We want the lattice parameter a of GaAs (NiAs type) to come to 3.689 Å, give or take 0.010 Å, and we look for the pressure that does this. Each run is a PBE+D3(BJ) calculation in VASP. We can only run the calculation at the following settings: 0, 4, 8 and 12 GPa.

At 0 GPa, the starting point, the result is 3.714 Å.

At this point the value is too high. Recall that pressure usually shortens the lattice parameters. Following this, we move to 4 GPa, which gives 3.650 Å.

No available setting meets the target. The neighbouring settings 0 GPa and 4 GPa bracket 3.689 Å, yet neither result is within the tolerance. We keep 0 GPa as the closest, with 3.714 Å, and note that a straight line between the two results crosses 3.689 Å at about 1.6 GPa.